Using the unnamed code with PBEsol, we searched for the pressure that brought the electronic permittivity of GeO2 (rutile) to 4.21, within a tolerance of 0.01. Only the settings 0, 5, 10 and 15 GPa were available for the calculations.

The search began at 10 GPa, which gave 4.28. The result exceeded the target. Since one run could not indicate the direction, a further run followed at 0 GPa, which gave 4.47. Drawing a straight line through the last two points gave an estimate of about 13.7 GPa. The nearest available setting was 15 GPa, which gave 4.21. The result was accordingly accepted as matching the target of 4.21, and the search was stopped.